Calculations with PBEsol in VASP were used to find the pressure at which VMnS2O2 (Pm) attains a lattice parameter b of 2.96 Å, within 0.01 Å. Runs are restricted to the settings 0, 4, 8 and 12 GPa.

A first run was made at 4 GPa and gave 2.93 Å.

The result up to this point was too low. This, together with the fact that pressure usually shortens the lattice parameters, led to 0 GPa being calculated next, and 2.96 Å was obtained.

With this, the target was reached to within the tolerance after two runs in total.